## Finding a target band gap among crystals of three elements

Target: a band gap of 3.1 eV, within 0.1 eV, among 12 crystals of three elements. Calculations are PBE+D2 in ABINIT, one candidate per run. Geometries: relaxed earlier with rev-vdW-DF2, then kept fixed for these calculations.

Known beforehand for all candidates: the mean atomic mass, as follows.

| candidate | structure | mean atomic mass (u) |
|---|---|---|
| Zn2GeTe3 | P3m1 | 98 |
| Sc4GeTe7 | P-3m1 | 95 |
| AlB2P3 | Cmcm | 24 |
| Ge2SeS | Pmc2_1 | 64 |
| LiPO3 | R3m | 17 |
| AlB2N3 | Cm | 15 |
| Zn2GeSe3 | P3m1 | 73 |
| ZnSnO2 | P4mm | 54 |
| Zn2GeO3 | P3m1 | 42 |
| AgPO3 | R3m | 37 |
| MoTeSe | P6_3mc | 101 |
| InPO3 | R3m | 39 |

For crystals of three elements, earlier results suggest that when the mean atomic mass is higher, the band gap is mostly smaller. That guides my next pick.

First run: AgPO3, with a band gap of 1.3 eV. To bring the value up I chose AlB2N3, whose mean atomic mass of 15 u is lower. Its result is 3.1 eV. Good enough: this crystal meets the target, and it took two runs.